Among 14 crystals of three elements, which one has a shear modulus of 23 GPa, to within 3 GPa? Each candidate is calculated in turn with SevenNet-l3i5, using SevenNet. For each candidate the volume per atom is known from earlier work, and the values are shown below.

| candidate | volume per atom (Å³) |
|---|---|
| Mg3ZnO4 (R-3m) | 9.78 |
| ScTaFe2 (Heusler) | 14.56 |
| In5BN6 (Cm) | 13.95 |
| WMoC (I-4m2) | 12.65 |
| Si3SnO8 (C2) | 16.46 |
| Ag2Au6Sn (Imm2) | 18.77 |
| ZrSiO4 (Cmmm) | 10.66 |
| MnCo9Pt2 (P-3m1) | 11.63 |
| Al3InN4 (P-43m) | 11.77 |
| InNi3Sn2 (P6/mmm) | 17.56 |
| ScInO3 (Cm) | 13.06 |
| AgAuSn2 (P3m1) | 23.88 |
| AlFe2Mo (Heusler) | 12.54 |
| KTlCl2 (P-3m1) | 34.03 |

Earlier results for crystals of three elements show that those with a larger volume per atom mostly have a lower shear modulus, and we use this to guide the choice.

The first candidate is MnCo9Pt2, whose shear modulus comes out at 92 GPa. The result is above the target, so we move to a crystal with a larger volume per atom. We choose AgAuSn2 (23.88 Å³), which gives 12 GPa. The result is below the target, so we move to a crystal with a smaller volume per atom. We choose Ag2Au6Sn (18.77 Å³), which gives 6 GPa. The rule of thumb fails here: Ag2Au6Sn lies further from the target than before. The volume per atom is not all that counts, and the search continues. To bring the value up, we pick a crystal with a smaller volume per atom: Si3SnO8, at 16.46 Å³. This gives 23 GPa. That is within the tolerance, so the search ends here after four runs.